Among 10 crystals that contain phosphorus, we seek one with a band gap of 0.5 eV (within 0.1 eV). Candidates are calculated singly, with LDA in GPAW 26.7.0, until one meets this. The table below gives the mean atomic mass of each candidate, which is known in advance.

```
candidate	mean atomic mass (u)
CuBiPCl (P3m1)	84.7
Al2SbP (R3m)	51.7
ZnSiAsP (I2_12_12_1)	49.8
BaHg2P2 (P-3m1)	120.1
AlIn4SbAsP3 (Pm)	77.6
MgBe3Ge4P8 (C2)	36.9
AlGa2BP4 (P-42m)	37.6
Al6AsP5 (Cm)	32.6
LaSc3P4 (Pm-3m)	49.7
In3As2P (I-4m2)	87.5
```

The choice is guided by earlier results for crystals that contain phosphorus, in which those with a higher mean atomic mass mostly have a smaller band gap.

1. First, MgBe3Ge4P8 is calculated, giving 0.8 eV.
2. That is too high, so the next candidate is a crystal with a higher mean atomic mass: ZnSiAsP, whose mean atomic mass is 49.8 u. It gives 1.0 eV.
3. This goes against the rule of thumb: ZnSiAsP lies further from the target than before. Mean atomic mass is therefore not all that matters, and we carry on. Since the value exceeds the target, the next candidate should have a higher mean atomic mass. This is AlIn4SbAsP3, at 77.6 u, which yields 0.0 eV.
4. As the result lies below the target, the next choice is Al2SbP, with a lower mean atomic mass of 51.7 u. It gives 0.5 eV.

That matches the target, 0.5 eV, and the search ends here.